Finding the strain along [0001] under uniaxial stress that gives CuAuSn2 (P3m1) the wanted density

Using LDA in VASP 6.6.1, we search for the strain along [0001] under uniaxial stress that gives CuAuSn2 (P3m1) a density of 10.362 g/cm³, within 0.009 g/cm³. Calculations were possible only at -2, -1, 0, +1 and +2 %.

The search begins at 0 %, with a result of 10.410 g/cm³. The value so far is too high. Since stretching a crystal usually lowers its density, the next setting should lie on the side that corrects this, so we try +1 %, which gives 10.366 g/cm³. That is close enough to the target of 10.362 g/cm³, and the search stops after two runs.